Goal of this workflow: a mean nearest-neighbour distance of 2.315 Å (within 0.001 Å) for ZrHfC2 (R-3m), reached by adjusting the biaxial strain in the (11-20) plane. Each run is a PBEsol calculation in VASP. The set of settings that can be run is fixed to 0, +0.8, +1.6 and +2.4 %.

The first run, at 0 %, gives 2.313 Å. The current result is too low. It is known that stretching a crystal usually moves its atoms apart, so the search continues with +1.6 %. This gives 2.323 Å. We now know the target falls between 0 % and +1.6 %. At +0.8 %, between the two, we get 2.318 Å. No available setting meets the target. Neighbouring settings 0 % and +0.8 % bracket 2.315 Å, yet both results fall outside the tolerance. Of the two, 0 % comes closest at 2.313 Å, and linear interpolation puts the target near +0.32 %.